**Which share of F replaced by Cl gives NaF (rock salt) the wanted transverse speed of sound**

Here is how I found the share of F replaced by Cl at which NaF (rock salt) has a transverse speed of sound of 2.853 km/s, to within 0.020 km/s. All runs were done with MACE-MPA-0 in MACE. Bear in mind that the calculations can be set up at 0, 25, 50, 75 and 100 % and at no other settings.

To begin with I tried 75 %, which gave 2.692 km/s.
The value was too low. A single run says nothing about the direction, so the second run went to 100 %, where the result was 2.588 km/s.
On a straight line through the previous two points the target falls at about 36 %. Taking the nearest setting, 25 %, gave 2.847 km/s.
Since this lies within the tolerance, the search was complete after three runs.